Search for a target band gap in a set of crystals of space group P-4m2

The aim is to find, among 13 crystals of space group P-4m2, a crystal whose band gap is 1.6 eV to within 0.1 eV. Candidates are calculated one after another using G0W0@PBEsol in VASP. Prior to these calculations, all structures were relaxed using PBEsol. The table below gives the known mean atomic mass for every candidate.

| candidate | mean atomic mass (u) |
|---|---|
| AlBN2 | 16 |
| AlGa3As2P2 | 56 |
| ZrHfSe4 | 98 |
| InBN2 | 38 |
| Nb2Co2SnPb | 105 |
| ZnPbS2 | 84 |
| AlGa3P4 | 45 |
| HfSnN2F2 | 61 |
| HfTiNi2Si2 | 67 |
| AlIn5P6 | 66 |
| MgZnS2 | 38 |
| KLiSnN2 | 39 |
| B2SbAs | 55 |

The selection is guided by a trend seen in earlier results for crystals of space group P-4m2: those with a higher mean atomic mass tend to have a smaller band gap.

Calculation begins with ZrHfSe4, which gives 0.7 eV. Being too low, the last result points to a lower mean atomic mass. HfTiNi2Si2, with 67 u, is calculated next and gives 1.1 eV. The result is too low, so a crystal with a lower mean atomic mass is taken next: AlGa3As2P2, with a mean atomic mass of 56 u. It gives 1.8 eV. The straight line through the two most recent results reaches the target near a mean atomic mass of 59 u. HfSnN2F2, with 61 u, is the closest candidate left. Its result is 2.7 eV. The result for HfSnN2F2 moved away from the target, contrary to the rule of thumb, so mean atomic mass is not all that matters. The search continues. Being too high, the last result points to a higher mean atomic mass. AlIn5P6, with 66 u, is calculated next and gives 1.5 eV. This is the crystal that was sought, and the search ends here.